The search determines the strain along [100] under uniaxial stress at which the mean nearest-neighbour distance of LaCeSb2Te2 (P4mm) reaches 3.1441 Å to within 0.0005 Å, using PBEsol calculations in VASP 6.6.1. Values exist only at -1.5, -1, -0.5 and 0 %, with no intermediate settings.

Initially, at 0 %, the value is 3.1501 Å. The value so far is too high. Since stretching a crystal usually moves its atoms apart, the next run uses -1 %, which gives 3.1441 Å. This is within the tolerance of the target, and the search ends.